We ask at which biaxial strain in the (111) plane the mean nearest-neighbour distance of CsCaH3 (cubic perovskite) reaches 2.405 Å, within 0.002 Å, and answer this with LDA calculations in the unnamed plane-wave code. Runs are available at -1, 0, +1 and +2 % and at no other settings.

Our first calculation was done at 0 %. It yields 2.419 Å. The value so far is too high. Since stretching a crystal usually moves its atoms apart, the next run moved to -1 %, which gave 2.404 Å. This meets the target of 2.405 Å within the tolerance, which concludes the search. By interpolation between the runs, the setting for exactly 2.405 Å is about -0.93 %.